Here's the question. We have 9 crystals of space group P6_3/mmc. Which one has a band gap of 2.99 eV, within 0.10 eV? We calculate the band gap with HSE06@PBE in GPAW, one candidate at a time. We didn't relax the structures in this step. They'd been relaxed with rev-vdW-DF2 before.

For each candidate we already know the mean atomic mass. Here it is:

```
candidate  mean atomic mass (u)
WS2                        82.7
C                          12.0
BN                         12.4
GaN                        41.9
WO2                        71.9
PbSe                      143.1
ZnO                        40.7
AlN                        20.5
MoS2                       53.4
```

In crystals of space group P6_3/mmc, earlier results link the two the other way round. A higher mean atomic mass mostly means a smaller band gap. We let that steer the choice.

The first run is ZnO, and it gives 2.39 eV.

Below target. Next is AlN, whose mean atomic mass is lower, at 20.5 u. We get 2.94 eV.

So this is the crystal we were looking for.